We want the share of Al replaced by Ga at which Sc4Al3InN8 (P2/m) has a density of 5.83 g/cm³. A deviation of up to 0.05 g/cm³ is acceptable. The calculations use PBEsol in VASP. Only the settings 0, 33.3, 66.7 and 100 % are available for the calculations.

At 66.7 %, the calculation gives 5.55 g/cm³. This is too low. One run alone does not tell us which way to go, so we try 100 %. It gives 5.85 g/cm³. This lies within the tolerance, so we are done. A finer estimate by interpolation puts exactly 5.83 g/cm³ at about 97.8 %.